At which biaxial strain in the (100) plane does the minimum direct gap of HfSnO4 (Cmmm) reach 3.576 eV, within 0.020 eV? Calculations with G0W0@PBE in ABINIT are used to find out. Structure relaxation was done separately, with PBE, ahead of the calculations reported here. For this, the options are -0.8, 0, +0.8 and +1.6 %, with nothing outside that list.

The first run, at 0 %, gives 3.691 eV. That is above the target, and a single run does not show which way to move, so a second run is made at +1.6 %. It gives 3.461 eV. A linear estimate from the last two runs points to about +0.80 %. The closest setting we can use is +0.8 %, and it gives 3.575 eV. That falls within tolerance, which finishes the search in three runs.